The target is a band gap of 1.26 eV for SnPbO2 (P4mm), within 0.01 eV. I varied the strain along [110] under uniaxial stress and calculated each setting with HSE06@PBE in GPAW 26.7.0. The geometries come from an earlier relaxation with rev-vdW-DF2. That is not the method behind the values here. At the moment the only settings I can compute are 0, +0.5, +1 and +1.5 %.

The first run, at 0 %, gives 1.23 eV.

Since the first run already used a setting at the end of the range, there was nowhere to go but back. Its value had been too low. I moved to +1 %. That run gives 1.28 eV.

The linear estimate from the last two runs is about +0.60 %. I used +0.5 %, the closest setting, and got 1.26 eV.

This one is within the tolerance. The search is finished.